We look for a crystal with a volume per atom of 21.390 Å³, within 0.400 Å³, among 13 crystals that contain niobium, calculating one candidate after another with r2SCAN+D3(BJ) in VASP. The mean atomic mass of each candidate is already known, and is listed below.

```
candidate  structure  mean atomic mass (u)
NbW3Se8         Pmm2                   106
NbSnSe4         C2/m                    88
Nb2WMoSe8       Pmm2                    91
NbBr5           I4/m                    82
NbBSe           R-3m                    61
TaNb3S8        P-6m2                    60
NbMoSe4        P-3m1                    84
HfNbTe4         P2/m                   130
NbReW2S8        Pmm2                    75
NbWTe2Se2      P-6m2                   115
TiNbSe        P4/nmm                    73
Nb2WS6         P-6m2                    62
NbW2MoS8        Pmm2                    68
```

Among crystals that contain niobium, a higher mean atomic mass has usually gone hand in hand with a larger volume per atom. That pattern steers the search.

The search opens with NbWTe2Se2, and the result is 23.592 Å³.

The last result is too high. Going to a lower mean atomic mass means Nb2WMoSe8, with 91 u, and its result is 21.234 Å³.

This crystal is the one the search set out to find.